**Adjusting pressure to obtain a given band gap for Ga2TeSe (P3m1)**

Aim: the pressure that brings the band gap of Ga2TeSe (P3m1) to 0.76 eV, within 0.01 eV. Method: r2SCAN+D3(BJ) in GPAW 26.7.0. I can run the calculations only at the following settings: 0, 2, 4 and 6 GPa.

My first calculation is at 0 GPa, with a result of 0.80 eV.

Because the starting setting was already at the edge of the range and its result was too high, the search can only move in one direction. I take 2 GPa and obtain 0.76 eV.

The result lies within the tolerance. I end the search after two runs.